For HC5SIO (P2_1/c), I look for the pressure at which the lattice parameter b comes to 6.563 Å, within 0.006 Å, using HSE06+D3(BJ) in the unnamed code. The available runs cover 0, 1.5, 3, 4.5 and 6 GPa, with nothing in between.

The first run, at 0 GPa, gives 6.590 Å.

The value so far is too high. Since pressure usually shortens the lattice parameters, I move to 1.5 GPa, which gives 6.567 Å. It falls within the tolerance, which ends the search after two runs.